## Searching among crystals that contain tantalum for a crystal with a prescribed formation energy

The task is to identify, among 12 crystals that contain tantalum, a crystal whose formation energy equals 0.2393 eV/atom within 0.0500 eV/atom. Calculations are performed with PET-OMat-S in UPET 0.3.1 for one candidate at a time.

Values of the mean nearest-neighbour distance from earlier calculations are available for all candidates and are listed below.

| candidate | structure | mean nearest-neighbour distance (Å) |
|---|---|---|
| Ta3V3N4 | P4mm | 2.10 |
| TaW3Si8 | C2/m | 2.64 |
| Ti2TaC2N | I4mm | 2.13 |
| TiTaSi3Ge | C222 | 2.58 |
| TaMo | R-3m | 2.77 |
| Ta4CN | P2_1/m | 2.19 |
| ZrTa | P-3m1 | 3.02 |
| TaMo | I4_1/amd | 2.80 |
| TaVC2 | R3m | 2.00 |
| TaCu6W | P-6m2 | 2.59 |
| TiTa2Co8Mo | P3m1 | 2.47 |
| HfTa | P-3m1 | 3.02 |

For crystals that contain tantalum, earlier results indicate that a larger mean nearest-neighbour distance mostly comes with a higher formation energy, so the next candidate is picked accordingly. The search starts with TiTaSi3Ge, whose formation energy is calculated to be -0.4531 eV/atom. The result is below the target, so we continue with ZrTa, a candidate with a larger mean nearest-neighbour distance (3.02 Å), and obtain 0.2363 eV/atom. This crystal thus meets the target within the tolerance, which concludes the search after two runs.